Goal: find, among 8 crystals that contain molybdenum, a crystal whose formation energy is −0.6176 eV/atom within 0.0200 eV/atom. Calculations use PET-OMat-S+D3(BJ) in UPET, one candidate at a time.

Previous calculations give these volumes per atom for the candidates.

| candidate | structure | volume per atom (Å³) |
|---|---|---|
| Mo2TeSe3 | P-6m2 | 20.816 |
| WMo3S8 | Imm2 | 17.527 |
| MoSe2 | P6_3/mmc | 19.780 |
| MoSeS | P-3m1 | 18.582 |
| MoSeS | C2/m | 18.633 |
| MoTeSe | P-3m1 | 21.988 |
| Mo4TeSe7 | Cm | 20.384 |
| MoTeSe | P6_3mc | 21.789 |

For crystals that contain molybdenum, past results show a larger volume per atom usually together with a higher formation energy. Candidates are picked accordingly.

The search starts with MoSe2, whose formation energy comes out at −0.6836 eV/atom. Too low. Next is Mo4TeSe7, which has a larger volume per atom (20.384 Å³), giving −0.6263 eV/atom. Found it. This crystal meets the tolerance after two runs.